This search looks for the biaxial strain in the (0001) plane that gives InNi2SbO6 (R3) a mean nearest-neighbour distance of 2.020 Å, within 0.001 Å. All runs use PET-OMat-S+D3(BJ) in UPET. The available settings are -3, -2, -1 and 0 %. No others can be run.

Run 1, at 0 %: 2.029 Å. Current value: too high. Since stretching a crystal usually moves its atoms apart, the search moves toward -1 %. The run at -1 % gives 2.020 Å. The target was 2.020 Å. This result is within the tolerance. No further runs are needed.